The task: find the share of O replaced by S at which CdO (rock salt) has a density of 6.3 g/cm³, within 0.1 g/cm³. We calculate with MACE-MPA-0 in MACE 0.3.16. We restrict the search to 0, 25, 50, 75 and 100 %, since these are the only settings at which a run is possible.

Our first setting is 0 %. It gives 7.8 g/cm³. Our first choice is the setting at one end of the range, and the result is too high. Only one side is left to search. We continue with 25 %, which gives 7.2 g/cm³. The value approaches the target but does not reach it. At 50 %, further along, we get 6.7 g/cm³. If we draw a straight line through the last two results, it hits the target near 70 %. At 75 %, the nearest setting, we obtain 6.1 g/cm³. The search ends without a match. Between the neighbouring settings 50 % and 75 % the result crosses 6.3 g/cm³, yet both miss the tolerance. 75 % gives the nearest value, 6.1 g/cm³, and the crossing lies at about 67 % by linear interpolation.